### Adjustment of pressure to obtain a given mean nearest-neighbour distance in TlBiS2 (R-3m)

For TlBiS2 (R-3m), the pressure is sought at which the mean nearest-neighbour distance equals 2.9048 Å, with a tolerance of 0.0020 Å. The values are obtained from calculations with r2SCAN in GPAW 26.7.0. The set of permitted settings comprises 0, 0.5, 1, 1.5 and 2 GPa and nothing beyond these.

At 0 GPa, the first run produces a value of 2.9354 Å. It is known that pressure usually brings the atoms closer together. As the value at this stage is too high, the search proceeds to 1 GPa, which gives 2.9187 Å. A straight line through the last two runs reaches the target at about 1.83 GPa. The nearest available setting is 2 GPa, which gives 2.9035 Å. This value lies within the tolerance, and the search concludes.